The aim is to find the share of Si replaced by Al at which the lattice parameter a of Si3N4 (P6_3/m) comes to 7.663 Å, within 0.005 Å. Calculations with PET-OMat-S in UPET are used for this. Calculations are possible at 0, 5.56, 8.33 and 16.67 % and at no other settings.

The search begins at 16.67 %, with a result of 7.766 Å.
The first value, obtained at the extreme setting, exceeds the target. Only one side is left open, and the next run, with 8.33 %, gives 7.703 Å.
Drawing a straight line through the last two results places the target at about 3.0 %. The run is made at 5.56 %, the nearest setting, and gives 7.686 Å.
From a straight line through the last two points, about 1.8 % is expected to meet the target. The nearest setting is 0 %, and it gives 7.661 Å.
This is within the tolerance, and the search ends here.